The question is at which pressure the band gap of CsRbSr2I6 (P4/mmm) reaches 3.484 eV, within 0.007 eV. Calculations with PBEsol in VASP 6.6.1 answer it. We can run calculations at the following settings only: 0, 1, 2 and 4 GPa.

The first run is at 0 GPa. It gives 3.431 eV.

The first run was made at a setting at one end of the range, and its value was too low, so only settings on one side remain. The next run therefore uses 2 GPa, which gives 3.518 eV.

The last two runs define a straight line. That line meets the target at about 1.2 GPa. The next run is at the nearest available setting, 1 GPa, and gives 3.482 eV.

The result falls inside the tolerance. The search is complete.